Search of crystals that contain molybdenum for a target maximum zone-centre phonon frequency without LO shift

Objective: identify which of 10 crystals that contain molybdenum has a maximum zone-centre phonon frequency without LO shift of 656 cm⁻¹, within 20 cm⁻¹. The maximum zone-centre phonon frequency without LO shift is calculated with PBE in VASP 6.6.1, one candidate at a time. The candidates and their known mean atomic mass values are as follows.

| candidate | structure | mean atomic mass (u) |
|---|---|---|
| NbNiMo2 | Heusler | 85.87 |
| TiMoP2 | Imm2 | 51.44 |
| MoC | WC type | 53.98 |
| Al2CoMo | P4/mmm | 52.21 |
| Al2RhMo | P4/mmm | 63.21 |
| CaMoO4 | I4_1/a | 33.34 |
| WMoN2 | Pnnm | 76.95 |
| CoMoSi | half-Heusler | 60.99 |
| Sr2CaMoO6 | Fm-3m | 40.73 |
| WMoSi4 | Cmmm | 65.36 |

Within crystals that contain molybdenum, earlier results link a higher mean atomic mass to a lower maximum zone-centre phonon frequency without LO shift in most cases. The selection relies on this.

1. Starting with Sr2CaMoO6, the calculated maximum zone-centre phonon frequency without LO shift is 817 cm⁻¹.
2. To bring the value down, a crystal with a higher mean atomic mass is taken: Al2CoMo, at 52.21 u. Its result is 361 cm⁻¹.
3. To raise the value, a crystal with a lower mean atomic mass is taken: TiMoP2, at 51.44 u. Its result is 405 cm⁻¹.

After three runs, the search ends with no crystal found. On the evidence and the guiding rule, the required mean atomic mass lies between 40.73 u and 51.44 u, and no remaining candidate has a mean atomic mass in that range. The nearest value obtained was that of Sr2CaMoO6, 817 cm⁻¹.